A target mean nearest-neighbour distance among crystals of space group I4/mmm that contain gallium

Which of 13 crystals of space group I4/mmm that contain gallium has a mean nearest-neighbour distance of 2.59 Å, within 0.03 Å? We answer this one candidate at a time. Each calculation uses PET-MAD-S 1.6 in UPET 0.3.1. The following table shows the mean atomic mass for each candidate. These values are known in advance.

| candidate | mean atomic mass (u) |
|---|---|
| Ga2BC2 | 34.86 |
| V2Ga | 57.20 |
| KNaGa3 | 54.25 |
| Ga3W | 98.25 |
| Sc2GaN3 | 33.61 |
| TaGa3 | 97.53 |
| TiGa3 | 64.26 |
| Ga2Ag | 82.44 |
| Sc2AlGaN4 | 30.33 |
| Na2Ga3 | 51.03 |
| Ga2InN3 | 49.38 |
| GaCu2 | 65.61 |
| Ga2TeS2 | 66.23 |

The choice rests on earlier results for crystals of space group I4/mmm that contain gallium. There, a higher mean atomic mass mostly comes with a larger mean nearest-neighbour distance. The search begins with Ga2BC2. It gives 1.68 Å. Too low. The next candidate needs a higher mean atomic mass. We take Ga2Ag, at 82.44 u. The result is 2.89 Å. Draw a straight line through the last two points. It meets the target near a mean atomic mass of 70.64 u. Ga2TeS2 is closest, at 66.23 u, and yields 2.70 Å. A linear estimate asks for a mean atomic mass of about 56.85 u. Of the remaining crystals, V2Ga is nearest, with 57.20 u. This gives 2.58 Å. The result meets 2.59 Å. So this crystal is the answer.